## Biaxial strain in the (001) plane needed for a given density in AlRu (CsCl type)

Runs with r2SCAN in GPAW 26.7.0 are used to find the biaxial strain in the (001) plane at which AlRu (CsCl type) reaches a density of 7.85 g/cm³. A deviation of up to 0.02 g/cm³ is accepted. Calculations can be done for -2.4, -1.2, 0, +1.2 and +2.4 % and for no other setting.

A run at 0 % comes first. It gives 7.97 g/cm³.

The value so far is too high. We know that stretching a crystal usually lowers its density. This points to +1.2 % as the next setting. It gives 7.86 g/cm³.

The tolerance is met, so the search ends. It took two runs in total.